### Biaxial strain in the (001) plane as a control on the density of states near the Fermi level of CoGe2 (rutile)

We sought the biaxial strain in the (001) plane at which the density of states near the Fermi level of CoGe2 (rutile) reached 0.632 states/eV per atom to within 0.007 states/eV per atom, using PBEsol calculations in Quantum ESPRESSO. Only the settings 0, +1, +2 and +3 % were accessible to the calculations.

A first run at 0 % gave 0.491 states/eV per atom. Because the first run, at an extreme setting, already gave a value that was too low, the search could only move in one direction. +2 % came next and gave 0.581 states/eV per atom.

A straight line through the last two runs reached the target at about +3.1 %. The nearest available setting was +3 %, which gave 0.637 states/eV per atom. This was within the tolerance, and the search ended after three runs.